Goal: a lattice parameter c of 12.2816 Å for Ru2BiAsO6 (R3), within 0.0300 Å, by varying the pressure. All runs use PBEsol in GPAW 26.7.0. Runs are possible only at 0, 3, 6 and 12 GPa.

At 0 GPa, the first calculation gives 12.6480 Å. The current value is too high. Since pressure usually shortens the lattice parameters, the next run uses 3 GPa, which gives 12.4558 Å. From a straight line through the last two results, the target lies near 5.7 GPa. At 6 GPa, the closest available setting, the result is 12.2916 Å. The result lies within the tolerance of the target, and the search stops after three runs.